## Search over biaxial strain in the (001) plane for a target mean nearest-neighbour distance in LaPd2As2 (I4/mmm)

At which biaxial strain in the (001) plane does the mean nearest-neighbour distance of LaPd2As2 (I4/mmm) come to 2.6544 Å, within 0.0010 Å? The question was answered with LDA calculations carried out in the unnamed plane-wave code. Runs are available at -2, -1, 0, +1 and +2 % and at no other settings, which means the setting in question can only be one of these.

Starting at 0 %, the calculation gives 2.6478 Å. It is known that stretching a crystal usually moves its atoms apart. With the current value too low, this pointed the search toward +1 %, and the run there gave 2.6521 Å. Drawing a straight line through the two most recent points puts the target at roughly +1.5 %, and the run at +2 %, the nearest available setting, yields 2.6574 Å. The search ended without a setting inside the tolerance. Between the neighbouring settings +1 % and +2 %, the results bracket 2.6544 Å, yet both miss it by too much. The closest is +1 % with 2.6521 Å, while linear interpolation places the target near +1.4 %.